### Finding the biaxial strain in the (001) plane that gives Cs2LiInCl6 (P4/mmm) a chosen volume per atom

We look for the biaxial strain in the (001) plane at which Cs2LiInCl6 (P4/mmm) has a volume per atom of 27.791 Å³, within 0.050 Å³, using PBEsol in VASP. The set of possible settings is limited to -1.6, -0.8, 0, +0.8 and +1.6 %.

The search begins with a run at −1.6 %, which gives 27.542 Å³.

Our value is too low. It is known that stretching a crystal usually gives it more volume. Following that, we try −0.8 % and obtain 27.768 Å³.

The run at −0.8 % gives 27.768 Å³, which meets the target of 27.791 Å³. This took two runs.